Finding the pressure at which YSc4Al2N7 (R3m) reaches a target volume per atom

The question is at which pressure the volume per atom of YSc4Al2N7 (R3m) reaches 10.213 Å³, within 0.040 Å³. This can be answered with calculations using PET-OMAD-S in UPET 0.3.1. Of all the settings one might want, only 0, 4, 8, 12 and 16 GPa can actually be computed.

I started at 4 GPa, which gives 10.557 Å³. The value so far is too high. Since pressure lowers the volume per atom, the next setting to try is 8 GPa, which gives 10.373 Å³. Fitting a straight line to the last two runs gives roughly 11.5 GPa. Taking the nearest available setting, 12 GPa, the result is 10.204 Å³. That is within tolerance of the target, so the search stops here.

Below is a summary of the runs discussed so far, listed in the order they were done.

| pressure (GPa) | volume per atom (Å³) |
|---|---|
| 4 | 10.557 |
| 8 | 10.373 |
| 12 | 10.204 |